The goal is a band gap of 1.82 eV for AlInO3 (Cm), within 0.02 eV. We vary the biaxial strain in the (010) plane and calculate with PBE in GPAW. Calculations are available only at -1, 0, +1 and +2 %.

A first run at +2 % yields 1.69 eV. The search began at an end of the available settings. That result falls short of the target. The next candidate is +1 %, on the only side left. It yields 1.81 eV. The tolerance is met, and the search ends here.